We look for the pressure that brings the lattice parameter a of B6PN5 (P-6m2) to 2.627 Å (tolerance 0.001 Å), using r2SCAN+D3(BJ) in GPAW. Runs are possible only at 0, 2, 4 and 8 GPa.

A run at 0 GPa opens the search with 2.646 Å. Because pressure usually shortens the lattice parameters, a value that is too high calls for a step toward 2 GPa. That run yields 2.640 Å. A linear estimate places the target at about 6.3 GPa. Since 8 GPa is the nearest available setting, the next run uses it and gives 2.626 Å. This meets the target of 2.627 Å within the tolerance, and the search stops.